The search covers 11 crystals of space group P3m1, with the goal of an effective hole mass of 1.8 mₑ to within 0.1 mₑ. Candidates are calculated one by one with PBE as implemented in Quantum ESPRESSO 7.5. The atomic positions and cell shapes were optimized in advance with another method, PBEsol. Values of the band gap for the candidates are known from earlier calculations and are collected below.

| candidate | band gap (eV) |
|---|---|
| Al2InAs3 | 0.8 |
| Al2InP3 | 1.3 |
| Al2InSb3 | 0.7 |
| Cd4Pb2SeS5 | 1.0 |
| Al2GaBN4 | 3.6 |
| YScN2 | 1.3 |
| Si5SnC6 | 0.7 |
| ZnCdHgS3 | 0.6 |
| LaScO3 | 3.6 |
| RbLiS2 | 1.4 |
| Si3GeO8 | 4.8 |

In earlier results for crystals of space group P3m1, those with a larger band gap mostly had a larger effective hole mass. The search relies on this trend when choosing candidates. The search begins with Al2GaBN4, and the calculation gives 0.8 mₑ. Because the last result is too low, the search moves to a crystal with a larger band gap, namely Si3GeO8 (4.8 eV). The result is 1.8 mₑ. This crystal meets the target of 1.8 mₑ within the tolerance, and the search ends after two runs.